We look for the thickness of a film with (101) faces that brings the density of states near the Fermi level of FePt (P4/mmm) to 0.84 states/eV per atom (tolerance 0.01 states/eV per atom), calculating with PBEsol in FLEUR. Runs are only possible at the settings 4.4, 6.5, 8.7 and 10.9 Å.

The search begins at 8.7 Å, with a result of 0.91 states/eV per atom. That is too high, and one run does not show which way to go, so a second run is made at 6.5 Å. It gives 0.92 states/eV per atom. This step increased the distance to the target, so we try 10.9 Å instead and get 0.84 states/eV per atom. This is within tolerance: 10.9 Å gives 0.84 states/eV per atom against a target of 0.84 states/eV per atom, after three runs.